To find out which pressure brought the mean nearest-neighbour distance of MoB2 (P6/mmm) to 1.937 Å (within 0.002 Å), I did a series of calculations in UPET with PET-OMAD-S. The calculations could only be run at 0, 5, 10, 15 and 20 GPa.

At 0 GPa, the first result was 1.960 Å. Since pressure usually brings the atoms closer together and the current value was too high, the next run went to 5 GPa. That run gave 1.949 Å. A linear estimate from the previous two points gave about 10.5 GPa. I ran the nearest available setting, 10 GPa, which gave 1.937 Å. Since that was close enough to 1.937 Å, no further runs were needed.

The runs described above, in the order they were made, were as follows:

```
pressure (GPa)	mean nearest-neighbour distance (Å)
0	1.960
5	1.949
10	1.937
```